The question here is which of 11 crystals that contain niobium has a formation energy of -2.5469 eV/atom, within 0.1000 eV/atom. The formation energy is calculated for one candidate at a time with PBE in Quantum ESPRESSO. Already known for every candidate, the mean atomic mass is given in the following table.

```
candidate       structure  mean atomic mass (u)
NbW                P2_1/m                   138
Zr2TiNbSi4           Pmm2                    54
TiNbSi2            P4/mmm                    49
Nb2ZnCdO7              C2                    43
NaLi3Ta2Nb2O12         Cm                    39
LiTaNbAgO6             R3                    48
Na3LiTa2Nb2O12         Cm                    41
ZrHf2Nb              Pmm2                   135
ZrNbN2              P-3m1                    53
ZrHfNb2N4            Pmmm                    64
Ta5NbC6             P-3m1                    89
```

For crystals that contain niobium, a higher mean atomic mass has mostly been found together with a higher formation energy in earlier results. The search uses this to decide which candidate to calculate next.

1. The first candidate is Ta5NbC6, whose formation energy comes out as -0.6539 eV/atom.
2. With the last result too high, NaLi3Ta2Nb2O12 is chosen next for its lower mean atomic mass of 39 u. Its calculation gives -2.5002 eV/atom.

This crystal is therefore the one the search was looking for, and the search ends after two runs.